**Ionisation energy of BeSe (zinc blende) as a function of thickness of a film with (110) faces**

At what thickness of a film with (110) faces does the ionisation energy of BeSe (zinc blende) equal 5.930 eV to within 0.007 eV? This is determined by PBE calculations in GPAW 26.7.0. The set of permitted settings is restricted to 3.7, 9.2, 14.6 and 20.1 Å.

A first calculation at 3.7 Å returns 6.325 eV. With 9.2 Å, the next run gives 5.984 eV. This setting was chosen because the first run, made at the outermost available setting, gave a value above the target, which leaves settings on one side only.

The previous step did not go far enough, so the setting is moved on in the same direction, to 14.6 Å. This gives 5.935 eV. With this result the target of 5.930 eV is reached within the tolerance, and the search stops.